## BaAlGeH (P3m1): finding the biaxial strain in the (0001) plane that gives the wanted band gap

Which biaxial strain in the (0001) plane brings the band gap of BaAlGeH (P3m1) to 0.77 eV, give or take 0.01 eV? The calculations below, done with LDA (VWN) in FLEUR, settle it. All calculations start from structures already relaxed with PBEsol. As for the grid, it covers -2, -1, 0, +1 and +2 % and nothing in between, since no other settings could be run.

At -1 %, the first calculation comes out at 0.72 eV. The result falls short, but one point can't tell which way to move. At 0 %, the second run gives 0.66 eV. Drawing a straight line through the last two points puts the target near -1.8 %. At -2 %, the closest setting available, the result is 0.77 eV. That is within tolerance of the target, so the search stops here.